## Which of the crystals that contain zirconium reaches the wanted band gap

Calculations with TASK in GPAW are used to find which of 13 crystals that contain zirconium has a band gap of 4.9 eV. Candidates are taken one by one, and a deviation of up to 0.2 eV is accepted. Relaxation of the structures was done earlier, using r2SCAN.

The table below gives the mean atomic mass of each candidate, known in advance.

| candidate | structure | mean atomic mass (u) |
|---|---|---|
| Ba3ZrTi2O9 | P4/mmm | 49.53 |
| ZrHf3O8 | I-42m | 62.89 |
| ZrPdSn | half-Heusler | 105.45 |
| ZrTeO | P4/nmm | 78.27 |
| ZrSnPb2O6 | Imm2 | 72.03 |
| ZrSO | half-Heusler | 46.43 |
| BaZrSe3 | cubic perovskite | 93.09 |
| ZrO2 | Pca2_1 | 41.07 |
| ZrHfO4 | I4_1/a | 55.62 |
| Zr3HfSe8 | P-43m | 90.33 |
| SrZrO3 | cubic perovskite | 45.37 |
| ZrSe2 | I-42d | 83.06 |
| ZrSeO | P4/nmm | 62.06 |

Previous results for crystals that contain zirconium suggest a link: a higher mean atomic mass mostly comes with a smaller band gap. The choice of candidates follows this.

The search starts with SrZrO3, which gives 4.6 eV.

The value lies below the target, so the next candidate needs a lower mean atomic mass. ZrO2, with 41.07 u, gives 5.0 eV.

This crystal is the one that was looked for, and the search ends after two runs.